From 12 crystals of space group P6_3/mmc, a crystal is to be identified whose maximum zone-centre phonon frequency without LO shift is 592.8 cm⁻¹, within 20.0 cm⁻¹. The maximum zone-centre phonon frequency without LO shift is obtained one candidate at a time from SevenNet-0 calculations in SevenNet. The values of volume per atom from earlier calculations are collected in the following table.

\begin{tabular}{lr}
\hline
candidate & volume per atom (Å³) \\
\hline
Zr2SeC & 16.7 \\
InCuAu & 17.3 \\
BaZrS3 & 26.0 \\
Nb2InC & 16.2 \\
CeNiAs & 19.4 \\
Ge & 23.8 \\
TiNi2Sb & 15.0 \\
Nb2GeC & 14.6 \\
BaZrTe3 & 34.4 \\
CsTaTe3 & 38.8 \\
LiTaO2 & 9.8 \\
Nb2GaC & 14.8 \\
\hline
\end{tabular}

The choice is guided by earlier results for crystals of space group P6_3/mmc: where the volume per atom is larger, the maximum zone-centre phonon frequency without LO shift mostly takes a smaller value.

1. The first candidate is TiNi2Sb, whose maximum zone-centre phonon frequency without LO shift comes out as 187.6 cm⁻¹.
2. To raise the result, the search moves to a smaller volume per atom: LiTaO2, with 9.8 Å³, gives 713.0 cm⁻¹.
3. As the value exceeds the target, the next candidate should have a larger volume per atom. This is Nb2GaC, at 14.8 Å³, which gives 600.5 cm⁻¹.

This lies within the tolerance, and the crystal is accordingly the one sought.